Question: which of 9 films with (11-20) faces that contain ruthenium reaches a surface energy of 2.5 J/m², to within 0.1 J/m²? Candidates are run one after another with PBE in VASP 6.6.1. Earlier calculations have already provided the mean nearest-neighbour distance for all candidates. They are:

\begin{tabular}{lrrr}
\hline
candidate & crystal structure & film & mean nearest-neighbour distance (Å) \\
\hline
MgRuN2(11-20) & R3m & 4.9 Å & 1.897 \\
Ni2Ru2SiGe(11-20) & P3m1 & 6.2 Å & 2.427 \\
IrRuSi4(11-20) & R-3m & 4.0 Å & 2.380 \\
IrRu(11-20) & R-3m & 6.8 Å & 2.595 \\
PdRuSi4(11-20) & R-3m & 8.1 Å & 2.430 \\
Ru2N(11-20) & R-3m & 4.1 Å & 1.863 \\
LuRuS2(11-20) & R-3m & 3.9 Å & 2.420 \\
Ru(11-20) & hcp & 8.2 Å & 2.598 \\
AgRu(11-20) & WC type & 4.0 Å & 2.555 \\
\hline
\end{tabular}

Earlier results for films with (11-20) faces that contain ruthenium show that those with a larger mean nearest-neighbour distance mostly have a higher surface energy. This helps decide which candidate to try next.

The search begins with PdRuSi4(11-20), at 1.1 J/m². Too low. We move to a larger mean nearest-neighbour distance and try Ru(11-20) (2.598 Å), which gives 3.4 J/m². A linear estimate from the last two results points to a mean nearest-neighbour distance of about 2.532 Å. The closest remaining candidate is AgRu(11-20), at 2.555 Å, and it gives 1.5 J/m². The result is below the target, so the next candidate should have a larger mean nearest-neighbour distance. IrRu(11-20), with 2.595 Å, comes out at 2.9 J/m². We stopped here without finding a suitable crystal. Judging by the data collected and the rule that guided the choices, a mean nearest-neighbour distance from 2.555 Å to 2.595 Å is what's needed. None of the candidates not yet computed sits in that window. The best we got was 2.9 J/m², for IrRu(11-20).